The aim is to find the pressure that brings the lattice parameter a of TiWCN (R3m) to 3.0278 Å within 0.0020 Å. We calculate this with r2SCAN in VASP 6.6.1. We compute this quantity only at 0, 3, 6 and 12 GPa.

The first run, at 0 GPa, gives 3.0462 Å.

Because pressure usually shortens the lattice parameters and the present value is too high, we choose 6 GPa as the next setting. It gives 3.0275 Å. The result meets the tolerance, and no further runs are needed.